Using UPET 0.3.1 with PET-OMat-S, we determined which pressure brings the lattice parameter c of SnPb2Se3 (I4/mmm) to 18.047 Å, allowing a deviation of 0.020 Å. Runs are available at 0, 1, 2 and 4 GPa and at no other settings.

We began at 2 GPa, which yields 18.259 Å. Because pressure usually shortens the lattice parameters, a result that is too high points towards 4 GPa. The calculation at that setting gives 18.042 Å. As this falls within the tolerance, the search stops, having taken two runs in total.